**Search among crystals of space group Pmm2 by minimum direct gap**

Which of 8 crystals of space group Pmm2 has a minimum direct gap of 1.6 eV, within 0.1 eV? The minimum direct gap is calculated for one candidate at a time with PBE+D3(BJ) in CP2K. The table below lists the mean nearest-neighbour distance of each candidate, taken from earlier calculations.

| candidate | mean nearest-neighbour distance (Å) |
|---|---|
| SrCaPI | 2.86 |
| CaSn2PbO6 | 2.13 |
| ZnCdSeS | 2.43 |
| AlInSbAs | 2.59 |
| SrPbAsI | 2.95 |
| Al4SbAs3 | 2.48 |
| AlB3N4 | 1.50 |
| BaSn2PbO6 | 2.20 |

Among crystals of space group Pmm2, a larger mean nearest-neighbour distance has mostly gone with a smaller minimum direct gap in earlier results, and the search uses this as a guide.

The search begins with CaSn2PbO6, which gives 1.8 eV.

This is too high, so a crystal with a larger mean nearest-neighbour distance comes next: ZnCdSeS, whose mean nearest-neighbour distance is 2.43 Å. It gives 0.9 eV.

The last two results, joined by a straight line, point to a mean nearest-neighbour distance of about 2.20 Å. Taking BaSn2PbO6 (2.20 Å), the closest remaining, gives 1.3 eV.

For a target of 1.6 eV, the expected mean nearest-neighbour distance range is 2.13 Å to 2.20 Å, given the results so far and the rule that steered the search. Among the candidates not yet tried, none lies in it. The closest computed value is 1.8 eV, belonging to CaSn2PbO6.